Target: a substitution energy of 0.589 eV, within 0.100 eV. Candidates: 12 silicon-doped crystals. Method: HSE06 in the unnamed code, one candidate per run. The change in volume per atom of the candidates, from earlier calculations, is listed below.

```
candidate	crystal structure	defect	change in volume (%)
ZnSe	wurtzite	Si-doped, cell of 36 atoms	1.5
GaTe	rock salt	Si-doped, cell of 54 atoms	-0.1
InP	rock salt	Si-doped, cell of 32 atoms	-1.6
TiAlCu2	Heusler	Si-doped, cell of 32 atoms	-0.6
TiC	rock salt	Si-doped, cell of 54 atoms	2.0
Ca2SnO4	Pbam	Si-doped, cell of 28 atoms	-3.9
CaC2	C2/m	Si-doped, cell of 72 atoms	1.1
Ti2Al2Cu2PtIr	P-4m2	Si-doped, cell of 32 atoms	-0.5
SrTiO3	I4/mcm	Si-doped, cell of 40 atoms	6.2
LiC2O2	C2/m	Si-doped, cell of 50 atoms	1.6
Sc4Ge3	I-43d	Si-doped, cell of 28 atoms	-0.2
Al4Ga2Sb5As	P3m1	Si-doped, cell of 48 atoms	0.0
```

For silicon-doped crystals, change in volume per atom and substitution energy mostly rise together in earlier results. A larger change in volume per atom therefore suggests a higher substitution energy.

For Si-doped GaTe, the first candidate, the substitution energy is 1.092 eV.

Too high, so a crystal with a smaller change in volume per atom is tried: Si-doped TiAlCu2, at -0.6 %, which gives 0.577 eV.

This crystal matches the target of 0.589 eV. No further candidates are needed.